### Searching crystals of space group P3m1 for a crystal with a given effective hole mass

Among 12 crystals of space group P3m1, we look for an effective hole mass of 1.08 mₑ within 0.03 mₑ, running PBE+D3(BJ) calculations in VASP 6.6.1 for one candidate at a time.

The following table collects the band gap of the candidates from earlier calculations.

| candidate | band gap (eV) |
|---|---|
| AlGaSeS | 1.2 |
| TiPBr | 1.1 |
| ZrHfSn2Se2S6 | 0.4 |
| Zn2BrCl3 | 3.2 |
| Li4I3Cl | 4.4 |
| Ca2I3Br | 3.6 |
| MgPbSeS | 0.4 |
| Ga3InSeS3 | 1.1 |
| Mg3Te2Se | 1.9 |
| WMo2S6 | 0.8 |
| Hf3Se2S4 | 0.5 |
| WMo2SeS5 | 0.7 |

The search relies on earlier results for crystals of space group P3m1, in which a larger band gap mostly comes with a larger effective hole mass.

First we calculate Ga3InSeS3 and obtain 0.35 mₑ. We are below the target and move to a larger band gap: Li4I3Cl, at 4.4 eV, yields 1.10 mₑ. This crystal is the one the search looks for, so it ends here.